**Matching a wanted bulk modulus across crystals of space group P3m1**

The task: find one of 10 crystals of space group P3m1 whose bulk modulus is 270.73 GPa, within 9.00 GPa. We calculate candidates one by one with PET-OMAD-S in UPET 0.3.1.

We already know the volume per atom of every candidate from earlier calculations. Here they are.

```
candidate	volume per atom (Å³)
MgCd2S3	23.994
In4SbAs3	29.798
Si3Ge2SnC2	16.741
TiVMoN3	9.175
InBiTe	30.589
Zr3Hf2NbN6	11.367
ZrTiNbN3	10.519
Mg2Zn2TeS3	23.018
InBPN	13.748
Ga2InBi2Sb	32.635
```

The choice follows a trend from earlier results for crystals of space group P3m1: a larger volume per atom mostly comes with a lower bulk modulus.

1. First we calculate Mg2Zn2TeS3. We get 55.84 GPa.
2. Too low. TiVMoN3 has a smaller volume per atom, 9.175 Å³. Its result is 299.19 GPa.
3. The linear estimate gives a volume per atom of about 10.794 Å³. Of the crystals left, ZrTiNbN3 lies nearest, at 10.519 Å³. We get 264.52 GPa.

This crystal fits the target of 270.73 GPa. We end the search here.